**Tuning the density of ZnHgS2 (P3m1) by biaxial strain in the (0001) plane**

Problem: for ZnHgS2 (P3m1), which biaxial strain in the (0001) plane brings the density to 6.197 g/cm³ within 0.010 g/cm³? Each trial is a Stillinger-Weber calculation in LAMMPS 22 Jul 2025. The available settings are limited to -3, -2, -1 and 0 %.

Start at 0 %: the result is 6.137 g/cm³.
So far the result is too low, and stretching a crystal usually lowers its density. This points to -2 %, which gives 6.265 g/cm³.
A straight line through the last two runs reaches the target at about -0.9 %. The nearest available setting is -1 %, which gives 6.200 g/cm³.
This is within the tolerance, and the search stops here, after three runs.